The task is to find, among 9 crystals of four elements, a crystal with a mean nearest-neighbour distance of 2.06 Å, within 0.04 Å. Candidates are calculated one at a time with MACE-MPA-0 in MACE. For every candidate, the mean atomic mass is known in advance, as listed here.

| candidate | mean atomic mass (u) |
|---|---|
| MnFeNi5Pt (Amm2) | 74.92 |
| NiCuAgSn (F-43m) | 87.20 |
| Ca2MgWO6 (P2_1/c) | 38.43 |
| Ba2ZnTeO6 (Fm-3m) | 56.36 |
| MgZnRh4O8 (F-43m) | 44.95 |
| Mg4SiGeO8 (I-4) | 23.28 |
| CoAgAu2Sn4 (P2/m) | 129.45 |
| KLiSO4 (P6_3) | 20.30 |
| MnCoCuPd (Pmm2) | 70.96 |

Earlier results for crystals of four elements show that a higher mean atomic mass mostly comes with a larger mean nearest-neighbour distance. This trend guides the choice of candidates.

The search starts with KLiSO4, which gives 1.76 Å.

Too low. Moving to a higher mean atomic mass, the next candidate is MgZnRh4O8 (44.95 u), with a result of 2.04 Å.

This crystal therefore meets the criterion, and the search stops after two runs.